# Finding the right pressure for a chosen basal-plane phonon-limited resistivity at 300 K in Sc (hcp)

We look for the pressure that gives Sc (hcp) a basal-plane phonon-limited resistivity at 300 K of 61.4 μΩ cm, within 0.2 μΩ cm. Each run is a PBEsol calculation in the unnamed code. Runs were possible at a fixed set of settings only. These were 0, 1.5, 3 and 4.5 GPa.

We start at 0 GPa. The result is 62.7 μΩ cm. A value that is too high at an end of the range leaves just one direction to go. So the search moves to 1.5 GPa. This run gives 61.5 μΩ cm. That is within the tolerance, and the search ends.